Among 13 point defects in crystals that contain tellurium, we look for a change in volume per atom of -0.465 % within 0.100 %. Candidates are run one after another with PBEsol in the unnamed code. Earlier calculations give the distance to the site's neighbours of each candidate, listed below.

```
candidate     crystal structure                      defect  mean distance to neighbours (Å)
Cd4Te3S                    Pmm2  Bi-doped, cell of 32 atoms                            2.807
MnGaCu2Te4                  I-4  Sn-doped, cell of 32 atoms                            2.803
GaBiTeO6                   P312  Al-doped, cell of 54 atoms                            1.920
ZnTe                     P6_422                     3.7% Hg                            2.810
Ga4SnSb2Te                I-42m  As-doped, cell of 32 atoms                            2.492
AlCd2AgTe4                 Amm2                    12.5% Fe                            2.601
Mg2Zn2Hg3Te7                 Cm                    14.3% Sb                            2.730
CrIn2TeO8                  Cmmm   N-doped, cell of 24 atoms                            1.618
Ge2BiSb3Te8                  P1  Pb-doped, cell of 28 atoms                            3.171
Zn3Cd3TeSe5                P3m1  Cl-doped, cell of 36 atoms                            2.777
SrTe                  rock salt  Zn-doped, cell of 32 atoms                            3.118
Bi2Sb4Te7Se2                 Cm                     14.3% I                            3.249
Te                       P3_121                    1.85% Sb                            2.921
```

Among point defects in crystals that contain tellurium, a larger distance to the site's neighbours has mostly gone with a larger change in volume per atom in earlier results, and the search uses this as a guide.

The first candidate is As-doped Ga4SnSb2Te, with a change in volume per atom of -2.130 %. The value lies below the target. Next is Zn-doped SrTe, whose distance to the site's neighbours of 3.118 Å is larger, and it gives -0.181 %. A straight line through the last two results puts the target at a distance to the site's neighbours of about 3.027 Å. Of the candidates left, Te with 1.85% Sb comes nearest with 2.921 Å, and it gives -0.192 %. Too high. Moving to a smaller distance to the site's neighbours, we try ZnTe with 3.7% Hg (2.810 Å) and get 0.765 %. Contrary to the rule of thumb, ZnTe with 3.7% Hg moved further from the target. Distance to the site's neighbours alone does not decide the outcome, and we carry on. With the result too high, we turn to AlCd2AgTe4 with 12.5% Fe, which has a smaller distance to the site's neighbours (2.601 Å). Result: -1.590 %. The linear estimate from the last two results is a distance to the site's neighbours of about 2.701 Å. Mg2Zn2Hg3Te7 with 14.3% Sb, with 2.730 Å, is nearest among those left and gives -0.487 %. With this result, the crystal that was looked for is found after six runs.